## Selection of a crystal with a prescribed electron affinity from films with (001) faces that contain sulfur

Out of 12 films with (001) faces that contain sulfur, the search looks for one with an electron affinity of 4.236 eV ± 0.100 eV. Each candidate is calculated in turn with PBE in GPAW. For reference, the mean nearest-neighbour distances of the candidates, taken from earlier calculations, are as follows.

| candidate | crystal structure | film | mean nearest-neighbour distance (Å) |
|---|---|---|---|
| ZrGeSO3(001) | – | 11 Å, S at the surface | 1.935 |
| BaSrS2(001) | – | 12 Å, Ba at the surface | 3.030 |
| Ge5S2O8(001) | – | 9 Å, S at the surface | 1.817 |
| Ti3S2O4(001) | – | 7 Å, S at the surface | 2.023 |
| Mg2TeS(001) | – | 12 Å, S at the surface | 2.623 |
| AlGaS3(001) | C2/m | 20.6 Å | 2.309 |
| BaAg2SnS4(001) | I222 | 8.3 Å | 2.535 |
| PbS(001) | rock salt | 9.0 Å | 2.896 |
| PtSiS(001) | P2_13 | 11.7 Å | 2.268 |
| Na2SO4(001) | Fddd | 15.6 Å | 1.747 |
| KMnS2(001) | C2/c | 4.9 Å | 2.438 |
| BaZrS3(001) | Pnma | 10.6 Å | 2.612 |

In earlier results for films with (001) faces that contain sulfur, the electron affinity was mostly smaller when the mean nearest-neighbour distance was larger. This tendency is used to select among the candidates.

1. Ge5S2O8(001) is taken first. Its electron affinity comes out as 5.444 eV.
2. The value is above the target. Next comes a crystal with a larger mean nearest-neighbour distance: PtSiS(001), at 2.268 Å. Its result is 4.915 eV.
3. A linear estimate from the last two results places the target near a mean nearest-neighbour distance of 2.847 Å. The closest remaining candidate is PbS(001), at 2.896 Å, which yields 3.518 eV.
4. A straight line through the last two results puts the target at a mean nearest-neighbour distance of about 2.573 Å. Of the remaining candidates, BaAg2SnS4(001) comes nearest (2.535 Å) and gives 4.037 eV.
5. On a straight line through the last two points, the target corresponds to a mean nearest-neighbour distance of approximately 2.397 Å. The nearest remaining crystal, KMnS2(001) (2.438 Å), gives 4.259 eV.

With this result the target of 4.236 eV is met within the tolerance, and this crystal is therefore the answer.